The aim was to find which of 10 crystals that contain iodine had a density of 5.0 g/cm³, within 0.2 g/cm³. The density was calculated with PBE+D3(BJ) in SIESTA 5.4.2, one candidate at a time.

The mean atomic mass was already known for every candidate, as listed below.

```
candidate	mean atomic mass (u)
CuAgIBr (R3m)	94.6
RbK5I6 (C2/m)	86.9
CdI2 (P3m1)	122.1
CaMgAsI (Pmm2)	66.6
K4I3F (Pm-3m)	69.5
Cd2PI (R3m)	95.7
Bi2Se2ICl (Pmn2_1)	123.0
In4AgAu3I4N4 (C2)	107.6
CsSnI2Cl (Pmmm)	108.2
In2IN (R3m)	92.6
```

Since earlier results for crystals that contain iodine had mostly paired a higher mean atomic mass with a higher density, this relation was used to pick the next candidate.

1. First, RbK5I6 was calculated, giving 3.3 g/cm³.
2. Since the value was below the target, the search moved to a higher mean atomic mass with In4AgAu3I4N4, at 107.6 u, which gave 7.3 g/cm³.
3. A linear estimate from the last two results placed the target near a mean atomic mass of 95.7 u. The closest remaining candidate was Cd2PI, at 95.7 u, which gave 5.1 g/cm³.

The target was met by Cd2PI, at 5.1 g/cm³, after three runs.